For MgTe (NiAs type), we seek the thickness of a film with (10-10) faces that brings the minimum direct gap to 1.935 eV, allowing a deviation of 0.030 eV. The values come from VASP calculations with PBE+D4. Calculations are available at 7.2, 10.9, 14.5 and 18.1 Å and at no other settings.

The search opens with a run at 18.1 Å, which gives 1.411 eV. Too low a value from the first run, made at the end of the available range, leaves only one direction open. The next run therefore uses 14.5 Å and gives 1.543 eV.

Moving the same way as before, but further, the next run at 10.9 Å gives 1.637 eV. The last step went in the right direction but not far enough, so the next run goes further, to 7.2 Å. It gives 1.941 eV. The target of 1.935 eV is thereby met within the tolerance, after four runs in all.

In the table below, the runs are listed once more, in the order in which they were performed.

| thickness (Å) | minimum direct gap (eV) |
|---|---|
| 18.1 | 1.411 |
| 14.5 | 1.543 |
| 10.9 | 1.637 |
| 7.2 | 1.941 |